Among 16 crystals that contain copper, we look for one whose volume per atom lies within 0.40 Å³ of 13.74 Å³. The calculations use VASP at the PBEsol level, one candidate at a time. The candidates, with their known values of mean atomic mass, are as follows.

| candidate | structure | mean atomic mass (u) |
|---|---|---|
| CaCuP | P6_3/mmc | 45 |
| InCuAg2 | P4/mmm | 99 |
| CuAsN2 | I-42d | 42 |
| ZnCu2SnO4 | I-4 | 47 |
| CuScO2 | R3m | 35 |
| GdCu | CsCl type | 110 |
| BaCu2O2 | I4_1/amd | 59 |
| CuS | P6_3mc | 48 |
| CoNi5Cu2 | Pm | 60 |
| CuAgSb2 | P-3m1 | 104 |
| InCu4Bi | F-43m | 96 |
| MgCuO2 | P-6m2 | 30 |
| Cu4Au3PdSn4 | Amm2 | 119 |
| CdCuAg | Imma | 95 |
| Cd2Cu3AgGe2Te8 | C2 | 106 |
| FeNi4CuS8 | F-43m | 44 |

Earlier results for crystals that contain copper show that those with a higher mean atomic mass mostly have a larger volume per atom, and this guides the choice of the next candidate.

We begin with InCuAg2, which gives 16.44 Å³.

As the value exceeds the target, a crystal with a lower mean atomic mass is chosen next. This is CdCuAg, at 95 u, and the result is 16.42 Å³.

Since the value is too high, CoNi5Cu2 is tried next because of its lower mean atomic mass of 60 u. Its result is 10.59 Å³.

After three runs, the workflow stops without finding a suitable crystal. The rule that guided the search, taken together with the values obtained, places the required mean atomic mass between 60 u and 95 u. No untried candidate lies within that interval. The nearest value came from CdCuAg, with 16.42 Å³.